**Finding the strain along [111] under uniaxial stress that gives AlIn3P4 (P-43m) its target volume per atom**

We want the strain along [111] under uniaxial stress at which the volume per atom of AlIn3P4 (P-43m) comes to 24.29 Å³, give or take 0.02 Å³, and we are finding it with PET-MAD-S 1.6 in UPET 0.3.1. Runs are only possible at -3, -2, -1 and 0 %.

The first run, at -3 %, gives 23.90 Å³. Our current value is too low, and stretching a crystal usually gives it more volume. That tells us which side to search, so the next setting was -2 %, giving 24.03 Å³. Drawing a straight line through the last two results puts the target near 0.0 %. We ran the closest available setting, 0 %, and got 24.29 Å³. This meets the target of 24.29 Å³ within the tolerance, and the search is finished.

All runs from this round are collected below, oldest first.

```
strain (%)  volume per atom (Å³)
-3                         23.90
-2                         24.03
0                          24.29
```